Exercise: choosing from crystals of space group R3m that contain oxygen by band gap

The exercise asked which of 10 crystals of space group R3m that contain oxygen had a band gap of 1.09 eV, within 0.08 eV. The band gap was calculated with rev-vdW-DF2 in CP2K, one candidate at a time. Each candidate's volume per atom had been calculated earlier. The values were as follows.

| candidate | volume per atom (Å³) |
|---|---|
| ScZnInO4 | 13.0 |
| BaZrO2 | 20.8 |
| ScGaO3 | 11.8 |
| PtSO | 17.1 |
| ScAlO3 | 10.5 |
| SrTiO3 | 12.2 |
| PdSO | 16.3 |
| GaInO3 | 12.6 |
| WO2 | 11.3 |
| NiSO | 13.5 |

Among crystals of space group R3m that contain oxygen, earlier results showed that the band gap was mostly smaller where the volume per atom was larger. The search followed this trend.

For the first candidate, BaZrO2, the calculation gave 0.00 eV.

Since the value was below the target, the search moved to a smaller volume per atom with PtSO, at 17.1 Å³, which gave 1.09 eV.

This crystal met the target within the tolerance, and the search ended after two runs.